# Band gap of Al2SbAs (R3m) as a function of strain along [11-20] under uniaxial stress

At which strain along [11-20] under uniaxial stress does the band gap of Al2SbAs (R3m) equal 1.65 eV, within 0.01 eV? PBE0 calculations in VASP are used to answer this. Before the calculations, the structures were relaxed using PBE. Runs are available at 0, +1, +2 and +3 % and at no intermediate or further settings.

Starting at 0 %, the calculated value is 1.74 eV. With the first run at the edge of the range giving too high a value, the search could only move in one direction. +1 % was therefore used next and gave 1.66 eV. Since this is close enough to 1.65 eV, the search is complete.